Target: a minimum direct gap of 2.821 eV within 0.020 eV for SnO2 (rutile). Variable: pressure. Calculations: HSE06, VASP. Structural relaxation was done separately, with PBEsol. Runs can be made only at 0, 1.5, 3 and 6 GPa.

At 0 GPa, the first run gives 2.629 eV. The starting setting was at one end of the range, and it fell short. Hence only settings on the opposite side are left, and 3 GPa is tried next, giving 2.809 eV. That meets the target of 2.821 eV within the tolerance, so no further run is needed.